The biaxial strain in the (0001) plane at which Al2GaInSb4 (P3m1) reaches a target density

We look for the biaxial strain in the (0001) plane that brings the density of Al2GaInSb4 (P3m1) to 5.057 g/cm³ within 0.010 g/cm³, using PET-MAD-S 1.6 in UPET 0.3.1. Only -3, -2, -1 and 0 % are available as settings for the runs.

We begin with 0 %. The result is 4.908 g/cm³. We know that stretching a crystal usually lowers its density. With the current value too low, this points to −1 %, which yields 4.984 g/cm³. The last two runs, joined by a straight line, reach the target near −2.0 %. The run at −2 %, the nearest setting, returns 5.060 g/cm³. This matches the target 5.057 g/cm³ within the tolerance, so no further run is needed. The search uses three runs.

The following table collects the runs in the sequence in which they are carried out.

| strain (%) | density (g/cm³) |
|---|---|
| 0 | 4.908 |
| −1 | 4.984 |
| −2 | 5.060 |